**Screening crystals that contain germanium for a given transverse speed of sound**

Using r2SCAN in the unnamed plane-wave code, we calculate the transverse speed of sound of 10 crystals that contain germanium one by one until a value of 4.6 km/s, within 0.1 km/s, is found.

For each candidate, the mean atomic mass is available in advance, as listed below.

```
candidate             mean atomic mass (u)
Ca3GeN (Pm-3m)                          41
Si3Ge (P-4m2)                           39
Si3Ge4Sn (P-43m)                        62
BaAlGe (P-6m2)                          79
Sc2FeGe2Sn4 (I4/mmm)                    85
Mg2SiGeO6 (R3)                          25
ScGaSiGeO7 (P1)                         30
Hf2SiGeO8 (Cmmm)                        49
CaCdGeP2 (P6_3mc)                       57
Si5Ge3 (P-43m)                          45
```

The choice of candidates follows a trend from earlier results for crystals that contain germanium: a higher mean atomic mass mostly comes with a lower transverse speed of sound.

The calculation begins with Mg2SiGeO6 and yields 5.2 km/s. Being above the target, the result calls for a higher mean atomic mass. The next candidate, Si3Ge at 39 u, gives 4.6 km/s. This crystal is therefore the one sought, found after two runs.